### How the lattice parameter a of BaZrO3 (cubic perovskite) responds to share of Zr replaced by Hf

At which share of Zr replaced by Hf does BaZrO3 (cubic perovskite) have a lattice parameter a of 4.1692 Å, to within 0.0009 Å? We address this with PBEsol calculations in the unnamed plane-wave code. Runs were possible only at the settings 0, 25, 50 and 75 %.

At 25 %, the calculation yields 4.1748 Å. The value exceeds the target. A second run at 75 % is needed to find the direction. It yields 4.1633 Å. Fitting a straight line to the last two runs points to about 49 %. We take 50 % as the nearest option. The result is 4.1690 Å. The result falls within the tolerance. In total, the search took three runs.